The aim is the biaxial strain in the (001) plane at which MgO (rock salt) has a birefringence of 0.0168, to within 0.0020. Calculations use PBE in Quantum ESPRESSO. Only the settings -1.6, -0.8, 0, +0.8 and +1.6 % are available for calculation, and no values in between can be run.

The search begins at 0 %, with a result of 0.0000. That is too low, and one run does not show which way to go, so a second run follows at +0.8 %. It gives -0.0086. The last two runs, joined by a straight line, point to about -1.56 %. At -1.6 %, the nearest available setting, the result is 0.0178. Since the result is within the tolerance, the search ends.